# The bulk modulus of crystals of space group P-6m2 and the choice of a candidate

Among 13 crystals of space group P-6m2, one with a bulk modulus of 53 GPa to within 8 GPa is sought. Each candidate in turn is calculated with PBEsol in VASP. From earlier calculations, the volumes per atom of the candidates are as follows.

```
candidate	volume per atom (Å³)
InCu2Sn	18.2
CaScGeH	18.8
InAg2Au	18.1
Ag2AuSn	18.8
Nb2WCN2	10.6
In3IBr2	35.6
Al3Ag	16.3
NaIn2TlC2	19.8
RbGe2AsBr2	27.3
W2SiGe	15.2
K2Be2BiAs	25.6
Al3Cd	17.6
SrLiAs	23.5
```

Since earlier results for crystals of space group P-6m2 mostly pair a larger volume per atom with a lower bulk modulus, the candidates are chosen accordingly.

The search starts with InAg2Au, which gives 105 GPa.

The value exceeds the target, so the search moves to a larger volume per atom, taking SrLiAs (23.5 Å³). Its result is 41 GPa.

By a linear estimate, a volume per atom of about 22.5 Å³ should meet the target. Among the remaining crystals, NaIn2TlC2 lies nearest with 19.8 Å³. Its result is 51 GPa.

The value matches 53 GPa within the tolerance, so this is the crystal sought.